The question is which of 9 crystals that contain germanium has a formation energy of -0.651 eV/atom, to within 0.060 eV/atom. We answer it with PBE+U calculations in VASP 6.6.1, one candidate at a time.

Each candidate's mean atomic mass, known in advance, appears in the table below.

<table>
<tr><th>candidate</th><th>structure</th><th>mean atomic mass (u)</th></tr>
<tr><td>GdCo3Ge2</td><td>P-62m</td><td>80</td></tr>
<tr><td>LiNiGe2O6</td><td>C222</td><td>31</td></tr>
<tr><td>Gd4Ru7Ge6</td><td>Im-3m</td><td>104</td></tr>
<tr><td>NaFeGeO4</td><td>P2_13</td><td>31</td></tr>
<tr><td>EuGe2P2</td><td>P4_2mc</td><td>72</td></tr>
<tr><td>CrCdGeO4</td><td>Pnma</td><td>43</td></tr>
<tr><td>Rb3MnGe2O7</td><td>C2/c</td><td>44</td></tr>
<tr><td>Sr2NiGe2O7</td><td>P2_12_12</td><td>41</td></tr>
<tr><td>Eu2GeP2</td><td>Ibam</td><td>88</td></tr>
</table>

For crystals that contain germanium, earlier results link a higher mean atomic mass to a higher formation energy in most cases, which directs the search.

Starting with Rb3MnGe2O7, we find a formation energy of -2.065 eV/atom. Since the result is too low, the next candidate has a higher mean atomic mass. For Eu2GeP2 (88 u), we obtain -0.675 eV/atom. This crystal meets the requirement, and no further candidates need checking.